Setting the pressure to reach a target mean nearest-neighbour distance in ZrZn2 (cubic Laves)

We sought the pressure at which the mean nearest-neighbour distance of ZrZn2 (cubic Laves) reaches 2.732 Å, within 0.002 Å. The mean nearest-neighbour distance was calculated with r2SCAN in VASP 6.6.1. Only 0, 2, 4 and 6 GPa are available as settings for the runs.

At 6 GPa, the result is 2.703 Å. It is known that pressure usually brings the atoms closer together. The result so far was too low, so the next setting was 4 GPa. This gave 2.717 Å. A straight line through the last two runs points to about 1.9 GPa. The run at 2 GPa, the nearest setting, gives 2.731 Å. This lies within the tolerance, which ends the search after three runs.